At which share of Ni replaced by Pt does the mean nearest-neighbour distance of Al5CoNi3Ru (Amm2) come to 2.52 Å, within 0.01 Å? I answered this with PBE calculations in VASP. The available settings are 0, 33.3, 66.7 and 100 %. No runs are possible between or beyond these values.

I began with a run at 0 % and got 2.50 Å. My first run used a setting at one end of the available range, and its value was already too low. That left only the settings on one side, so I ran 33.3 % next, which gave 2.52 Å. Since this lies within the tolerance, no further runs were needed. The search took two runs in total.